**Pressure and the density of AlB6N7 (Fmm2)**

This part of the data set records a search for the pressure that brings the density of AlB6N7 (Fmm2) to 2.401 g/cm³, to within 0.010 g/cm³, using calculations with r2SCAN+D3(BJ) in VASP. Because runs are possible only at 0, 1, 2 and 4 GPa, any setting outside this list lies beyond what the data set can address.

The search begins at 4 GPa, where the result is 2.600 g/cm³. The result up to here was too high. Given that pressure raises the density, the appropriate next setting was 2 GPa, and it gave 2.515 g/cm³. A straight line through the last two runs reaches the target at about -0.7 GPa. The nearest available setting is 0 GPa, and the run there gives 2.403 g/cm³. This is within the tolerance of the target, so the search ended here after three runs.